Search over share of Co replaced by Ni for a target maximum atomic spin moment in MnCo2Ge (Heusler)

At which share of Co replaced by Ni does the maximum atomic spin moment of MnCo2Ge (Heusler) come to 3.095 μB, within 0.020 μB? Calculations with PBE in VASP give the answer. Results can be looked up for the settings 0, 6.25, 12.5 and 25 %, but not for any intermediate setting.

We start at 0 %, which gives 3.055 μB.

The first run was made at an extreme setting, and the result was below the target. Only one side of the range is left to try. With 12.5 % the value is 3.156 μB.

The last two runs, joined by a straight line, point to about 5.0 %. The nearest available setting is 6.25 %. It gives 3.145 μB.

For the settings available, 3.095 μB cannot be hit. It lies between the results of the neighbouring settings 0 % and 6.25 %, and neither is within the tolerance. The nearest result is 3.055 μB, from 0 %. Drawing a straight line between the two gives about 2.8 % for the target.